# Matching a required minimum direct gap within a set of crystals of space group I4/mmm that contain carbon

This record covers a search among 12 crystals of space group I4/mmm that contain carbon for a minimum direct gap of 3.780 eV within 0.100 eV. The minimum direct gap of each candidate was calculated individually, using r2SCAN in VASP.

For all candidates, the mean atomic mass was available beforehand, as listed below.

```json
[
  {"candidate": "Cd4CCl4", "mean atomic mass (u)": 67.05},
  {"candidate": "Cu2CN2", "mean atomic mass (u)": 33.42},
  {"candidate": "Cd4CF4", "mean atomic mass (u)": 59.74},
  {"candidate": "CaC2", "mean atomic mass (u)": 21.37},
  {"candidate": "MgC2", "mean atomic mass (u)": 16.11},
  {"candidate": "Mg4CBr4", "mean atomic mass (u)": 47.65},
  {"candidate": "SrC2", "mean atomic mass (u)": 37.21},
  {"candidate": "Ca4CBr4", "mean atomic mass (u)": 54.66},
  {"candidate": "BaC2", "mean atomic mass (u)": 53.78},
  {"candidate": "Cd4CBr4", "mean atomic mass (u)": 86.81},
  {"candidate": "Ca4CCl4", "mean atomic mass (u)": 34.90},
  {"candidate": "Li2CN2", "mean atomic mass (u)": 10.78}
]
```

The candidates were ordered using a trend found in earlier results for crystals of space group I4/mmm that contain carbon: those with a higher mean atomic mass mostly had a smaller minimum direct gap.

The first candidate was Mg4CBr4, with a minimum direct gap of 1.479 eV. Since the value fell short of the target, Li2CN2 was chosen for its lower mean atomic mass of 10.78 u. The result was 4.072 eV. Drawing a straight line through the last two points gave a mean atomic mass of about 14.93 u. MgC2, with 16.11 u, was nearest among those left and yielded 3.834 eV. This crystal matched the requirement, and the search ended after three runs.